Which crystal fits? A target formation energy among crystals that contain boron

Which of 13 crystals that contain boron has a formation energy of -0.51 eV/atom, within 0.10 eV/atom? We calculate the formation energy for one candidate at a time. Each run uses r2SCAN in the unnamed plane-wave code. The table below lists the mean nearest-neighbour distance of each candidate from earlier calculations.

| candidate | mean nearest-neighbour distance (Å) |
|---|---|
| B4AsP3 (R3m) | 1.9701 |
| ReB (I4_1/amd) | 2.0181 |
| UReB4 (Cmmm) | 1.9767 |
| ScInB2O6 (R-3) | 1.5314 |
| B4PN3 (P3m1) | 1.6101 |
| ScGaB2O6 (R-3) | 1.5135 |
| ThPt2B2C (I4/mmm) | 1.9557 |
| ReMoB2 (P2/c) | 2.0724 |
| MoB (I4_1/amd) | 2.0892 |
| Pt4B (R-3m) | 2.2676 |
| In2BAsP2 (Cm) | 2.2114 |
| In6BSb7 (R3) | 2.6375 |
| ReMoB2 (I-4m2) | 2.0816 |

We know something about crystals that contain boron from earlier results. Their mean nearest-neighbour distance and formation energy mostly rise together. So a candidate with a larger mean nearest-neighbour distance likely has a higher formation energy.

First comes ReMoB2 (I-4m2). The calculated formation energy is -0.31 eV/atom. The result is above the target. The next candidate should have a smaller mean nearest-neighbour distance. We take ReB, whose mean nearest-neighbour distance is 2.0181 Å. It gives -0.09 eV/atom. Here the rule of thumb does not hold. The result for ReB went the wrong way. The mean nearest-neighbour distance is not the only thing that counts. We try further candidates. We are above the target. Next is ThPt2B2C, with a smaller mean nearest-neighbour distance of 1.9557 Å. Its result is -0.73 eV/atom. The result is below the target. The next candidate should have a larger mean nearest-neighbour distance. We take UReB4, whose mean nearest-neighbour distance is 1.9767 Å. It gives -0.55 eV/atom. The value agrees with -0.51 eV/atom within the tolerance. So this crystal is the one we wanted.